Runs with PBE in VASP were used to locate the strain along [0001] under uniaxial stress at which the density of AlGa3Sb4 (R3m) equals 5.009 g/cm³ to within 0.006 g/cm³. Calculations can only be done at -2, -1, 0, +1 and +2 %.

A first calculation at +2 % returns 4.930 g/cm³. So far the value is too low. The next setting follows from the fact that stretching a crystal usually lowers its density, which points to +1 %. Its result is 4.962 g/cm³. Drawing a straight line through the last two results gives roughly -0.5 %. The next run is at 0 %, the nearest available setting, and gives 4.990 g/cm³. A straight line through the last two runs reaches the target at about -0.7 %. The nearest available setting is -1 %, which gives 5.022 g/cm³. Settings -1 % and 0 % are neighbours, and their results enclose 5.009 g/cm³. Neither is close enough. The nearest result is 5.022 g/cm³, from -1 %. Drawing a straight line between the two, the target would be reached near -0.6 %.